## Sheets that contain sulfur: locating a crystal with a prescribed electron affinity

To identify a crystal with an electron affinity of 4.465 eV (tolerance 0.060 eV) among 8 sheets that contain sulfur, PBE calculations were run in GPAW 26.7.0 with local orbitals for one candidate at a time.

The table below gives the band gap for each candidate, as obtained in previous calculations.

| candidate | band gap (eV) |
|---|---|
| ZrTi3S8 | 0.197 |
| In6TeSe3S2 | 1.484 |
| WMoS4 | 1.653 |
| NbReWS6 | 1.232 |
| PbS | 1.461 |
| Zr4Se7S | 0.406 |
| Al6TeSe3S2 | 1.993 |
| Ga6TeSe3S2 | 1.956 |

Among sheets that contain sulfur, earlier results showed that the electron affinity was mostly smaller where the band gap was larger, and candidates were chosen accordingly.

1. The first candidate was In6TeSe3S2, for which the electron affinity came out as 4.208 eV.
2. Since the value fell short of the target, the next candidate had a smaller band gap. This was NbReWS6 (1.232 eV), which gave 4.474 eV.

This crystal was therefore the one sought, and the search ended.